## Log: screening crystals that contain titanium by density

I am searching 13 crystals that contain titanium for a density of 8.695 g/cm³, within 0.100 g/cm³, calculating one candidate at a time with revTPSS in VASP. The mean atomic mass is already known for every candidate and is listed below.

| candidate | mean atomic mass (u) |
|---|---|
| Ti2Sn (P6_3/mmc) | 71.48 |
| TiCo2 (cubic Laves) | 55.24 |
| SrTiN2 (P4/nmm) | 40.88 |
| TiTaNbAl9 (Fmm2) | 47.05 |
| TiRu (CsCl type) | 74.47 |
| TiGeSeO2 (Pmm2) | 46.29 |
| ZrTiCN (P4/mmm) | 41.28 |
| Ti3Al (Cu3Au type) | 42.65 |
| TiS (WC type) | 39.96 |
| PbTiO3 (cubic perovskite) | 60.61 |
| TiRuCN (R3m) | 43.74 |
| ZrTi2N3 (I4/mmm) | 38.16 |
| Ti2NbSi4Ge2 (C222) | 49.58 |

Among crystals that contain titanium, a higher mean atomic mass has mostly gone with a higher density in earlier results, so I let that guide the choice.

1. For Ti2NbSi4Ge2, the first candidate, the result is 5.731 g/cm³.
2. That is too low, so next is a crystal with a higher mean atomic mass: TiRu, at 74.47 u. It gives 8.644 g/cm³.

Close enough to 8.695 g/cm³. This is the one.